AlN (wurtzite): adjusting pressure to reach a wanted lattice parameter c

The aim here is a lattice parameter c of 4.875 Å for AlN (wurtzite), accurate to 0.008 Å, and the setting to vary is the pressure. All runs use AM05 in SIESTA. The calculations are limited to a fixed set of settings, namely 0, 5, 10, 15 and 20 GPa, and no values in between are available.

A first run at 0 GPa yields 4.996 Å. The value so far is too high. Since pressure usually shortens the lattice parameters, the next setting should lie on the side this indicates, and so we take 10 GPa, which gives 4.909 Å.

From a linear estimate based on the last two runs, the target should lie near 13.9 GPa. The run at 15 GPa, as close as the settings allow, gives 4.870 Å. That lies within the tolerance of the target, so the search ends here.